Question: at which biaxial strain in the (0001) plane does the volume per atom of ZrMo2O8 (P-3m1) reach 15.873 Å³, within 0.030 Å³? Answered with PBE+D3(BJ) calculations in GPAW 26.7.0. Calculations can be done at -1.5, -0.75, 0, +0.75 and +1.5 % only.

The first run, at 0 %, gives 16.047 Å³.

This is too high, but one point gives no direction. Trying -0.75 %, which gives 16.143 Å³.

A straight line through the last two runs reaches the target at about +1.36 %. Nearest available setting: +1.5 %, giving 15.682 Å³.

Drawing a straight line through the last two results gives about +0.57 %. +0.75 % is the nearest setting and yields 15.893 Å³.

This meets the target within the tolerance, and no further runs are needed.